Which of 16 crystals that contain selenium had a formation energy of -0.6230 eV/atom, within 0.0600 eV/atom? To find out, we calculated the formation energy of one candidate at a time, using PBEsol in VASP.

Before starting, we collected the known mean atomic mass of each candidate in a table.

| candidate | structure | mean atomic mass (u) |
|---|---|---|
| VSeO | Pmn2_1 | 48.64 |
| Zn3HgTeSe3 | Cm | 95.16 |
| Zn4HgSeS4 | R3m | 66.93 |
| LaYSe3 | P3m1 | 92.95 |
| GeSb2Se4 | I-4m2 | 90.29 |
| GaIn3Te3Se | Immm | 109.49 |
| InCdAgSiSe4 | I-4 | 84.88 |
| Ge2PbTe2Se | P1 | 114.44 |
| Ti2GaCuSe6 | R3 | 70.28 |
| Ga2FeSe4 | P-42m | 73.03 |
| CdHg6Te4Se3 | R3m | 147.38 |
| Zn2PbSe3 | Immm | 95.81 |
| HfSeO | half-Heusler | 91.15 |
| BeCd2Se3 | Cc | 78.46 |
| Zn2Be2SeS3 | P3m1 | 40.49 |
| KTiSeO | Pmm2 | 45.48 |

From earlier results we knew that, for crystals that contain selenium, the formation energy mostly rose with the mean atomic mass. So when we needed a higher formation energy, we looked at candidates with a higher mean atomic mass.

We started with VSeO. Its formation energy was -1.3872 eV/atom. Too low. We moved to a crystal with a higher mean atomic mass and chose GeSb2Se4, at 90.29 u. Its result was -0.1702 eV/atom. A straight line through the last two results put the target at a mean atomic mass of about 74.79 u. Of the candidates left, Ga2FeSe4 came nearest (73.03 u), and it gave -0.3994 eV/atom. The result was above the target. We therefore picked Zn4HgSeS4, with a lower mean atomic mass of 66.93 u, and got -0.6319 eV/atom. Its result fell within the tolerance of the target, and we ended the search after four runs.